Searching among crystals that contain silicon for a given density

Which of 12 crystals that contain silicon has a density of 4.6 g/cm³, within 0.2 g/cm³? To find out, the density is calculated with PBEsol in GPAW 26.7.0 for one candidate at a time. The following table gives the mean atomic mass, known already, for all candidates.

| candidate | structure | mean atomic mass (u) |
|---|---|---|
| Ti2TaPtSi4 | Pmmm | 73.0 |
| WMoSi4 | P2 | 65.4 |
| RhSi | Pnma | 65.5 |
| WMoSi3Ge | Cm | 72.8 |
| ScVSiGe | Pmc2_1 | 49.2 |
| Ti3Si3C5 | Cm | 26.2 |
| Si3SnSe8 | P-4 | 69.6 |
| Si2Ge7Sn | Imm2 | 68.3 |
| Ga3Ir4Si | Im-3m | 125.8 |
| Ti2NiIrSi2 | Pmn2_1 | 67.1 |
| FeNiSi2 | Pmn2_1 | 42.7 |
| Ba2SiGeF12 | C2/m | 37.7 |

Within crystals that contain silicon, earlier results show the density mostly rising as the mean atomic mass does, so that a higher mean atomic mass points to a higher density. This guides the selection.

1. We begin with Ga3Ir4Si, which gives 15.2 g/cm³.
2. Being too high, the value points to a lower mean atomic mass. Accordingly, Ba2SiGeF12 (37.7 u) is calculated next, giving 4.7 g/cm³.

With this result inside the tolerance, the search among the crystals stops here.